## Finding the biaxial strain in the (001) plane that gives ZrZn4Sb2As2 (P4/mmm) a target in-plane stress

We look for the biaxial strain in the (001) plane at which ZrZn4Sb2As2 (P4/mmm) has an in-plane stress of -2.9 GPa, within 0.4 GPa, using PBEsol calculations in the unnamed plane-wave code. Calculations are available only at the following settings: -3, -1.5, +1.5 and +3 %.

The search begins at -1.5 %, with a result of -2.0 GPa. So far the result is too high. It is known that more stretching needs more tensile stress. The search therefore continues with -3 % and obtains -4.2 GPa. No available setting reaches the tolerance. The results for -3 % and -1.5 %, which are neighbours, lie on either side of the target of -2.9 GPa. Choosing the closer one gives -1.5 % with -2.0 GPa. On a straight line between them the target lies at about -2.1 %.